Which of 11 films that contain gallium has an electron affinity of 4.183 eV, within 0.060 eV? We calculate the electron affinity for one candidate at a time, with PBEsol in VASP 6.6.1. We already know the band gap of every candidate from earlier calculations. Here they are.

```
candidate            crystal structure                    film  band gap (eV)
Li2Ga2Se3S(010)                     Cm                   3.9 Å          2.754
Al2Ga2GeO8(001)                   C2/m                  22.9 Å          1.478
AlGa3InAs5(010)                   Imm2                   8.1 Å          0.858
AlGaPN(11-20)                     P3m1                   5.3 Å          1.007
GaAlAs2(010)                        Cm                  10.0 Å          1.299
GaP(11-20)                    wurtzite                  11.5 Å          1.416
Ga2In2SbAsP2(11-20)                  –  8 Å, Sb at the surface          1.253
Ga3In2P5(11-20)                    R3m                   4.0 Å          1.751
GaAgO2(11-20)                     P3m1                   7.8 Å          0.814
Ga2HgSe2(010)                        –  9 Å, Se at the surface          0.827
Ga3AlAs4(11-20)                   P3m1                   4.0 Å          1.781
```

Among films that contain gallium, a larger band gap mostly goes with a smaller electron affinity, as earlier results show. This guides our next pick.

Ga2In2SbAsP2(11-20) goes first. It gives 3.777 eV.

The value falls short. We choose AlGa3InAs5(010), whose band gap of 0.858 eV is smaller. The calculation yields 4.081 eV.

This is too low. So we pick a crystal with a smaller band gap: GaAgO2(11-20), with 0.814 eV. It gives 5.260 eV.

Too high. Ga2HgSe2(010) has a larger band gap, 0.827 eV. Its result is 4.176 eV.

So this crystal is the one we want. The search ends.